# Biaxial strain in the (0001) plane needed for a given mean nearest-neighbour distance in MgZnO2 (R-3m)

We look for the biaxial strain in the (0001) plane that brings the mean nearest-neighbour distance of MgZnO2 (R-3m) to 2.133 Å, within 0.003 Å, using r2SCAN+D3(BJ) calculations in VASP. Only the settings 0, +1.5, +3 and +4.5 % are available for runs.

A first run at 0 % yields 2.098 Å. So far the value is too low, and stretching a crystal usually moves its atoms apart. Hence the next run uses +3 %. Result: 2.131 Å. This matches the target of 2.133 Å within the tolerance, so the search ends after two runs.